Finding the share of In replaced by Al that gives GaIn2Se2S (Cm) the wanted effective hole mass

We look for the share of In replaced by Al that gives GaIn2Se2S (Cm) an effective hole mass of 0.39 mₑ, within 0.01 mₑ. Each run is a PBE+D3(BJ) calculation in SIESTA. You can run the calculation at 25, 50, 75 and 100 %, but at no other setting.

First we calculate at 25 %. This gives 0.26 mₑ. The result of the first run, at an end setting, is too low. This leaves settings on one side only. So 50 % is the next choice. It gives 0.33 mₑ. A linear estimate from the last two runs gives about 71 %. The nearest setting available is 75 %. There we get 0.36 mₑ. The step helped, but not enough. The next run is further on, at 100 %. It gives 0.40 mₑ. We are close enough to 0.39 mₑ now, so we stop. In total we made four runs.